Among 14 crystals with the wurtzite structure, which one has a band gap close to 2.00 eV? We accept anything within 0.20 eV. Each run is an r2SCAN calculation in VASP. The geometries were fixed in advance. They had been relaxed with PBEsol. The mean atomic mass is available for all candidates. Here are the values:

| candidate | mean atomic mass (u) |
|---|---|
| ZnS | 48.7 |
| AlP | 29.0 |
| TaN | 97.5 |
| ZnTe | 96.5 |
| CuCl | 49.5 |
| VN | 32.5 |
| AlSb | 74.4 |
| GeSn | 95.7 |
| InAs | 94.9 |
| BN | 12.4 |
| MgTe | 76.0 |
| AlN | 20.5 |
| AlAs | 51.0 |
| ZnO | 40.7 |

Among crystals with the wurtzite structure, earlier results link the two properties. A higher mean atomic mass mostly comes with a smaller band gap. That guides the next choice. Take AlSb first. It gives 1.39 eV. We fell short. So we pick AlAs, which has a lower mean atomic mass of 51.0 u. The result is 2.12 eV. That is close enough to the target. This crystal is the one, and it took two runs to find.